Finding the share of In replaced by Pb that gives In2Ru (P4/mmm) a chosen mean nearest-neighbour distance

We want to find the share of In replaced by Pb at which In2Ru (P4/mmm) has a mean nearest-neighbour distance of 2.8036 Å, give or take 0.0060 Å. To do so, we run calculations with r2SCAN in VASP. The calculations can only be carried out at a fixed set of settings, namely 0, 25, 50, 75 and 100 %.

A first calculation at 0 % yields 2.7432 Å. The first run already used a setting at one end of the available range, and its result came out too low. That leaves only settings on one side to try, so the next run uses 50 %. It gives 2.8047 Å.

The target of 2.8036 Å has now been reached closely enough, and the search finishes after two runs. Interpolated between the runs, the point of exactly 2.8036 Å lies near 49.1 %.